What we set out to find was the share of Hg replaced by Cd that brought the lattice parameter a of HgSe (zinc blende) to 6.1201 Å within 0.0020 Å, using PBEsol calculations in Quantum ESPRESSO 7.5. Only the settings 0, 25, 50, 75 and 100 % are admissible for the calculations.

Our first try was at 50 %, which came out at 6.1151 Å. The value was below the target, but a single point did not show the direction, so we tried 0 % next and got 6.1385 Å. Between 0 % and 50 % the result crossed the target, so 25 % came next. That run gave 6.1275 Å. The target, 6.1201 Å, fell between the results for 25 % and 50 %, two settings right next to each other. Neither result was close enough, so the search stopped there. The best we had was 50 %, at 6.1151 Å. Interpolating linearly, we estimated that the target lay at about 40 %.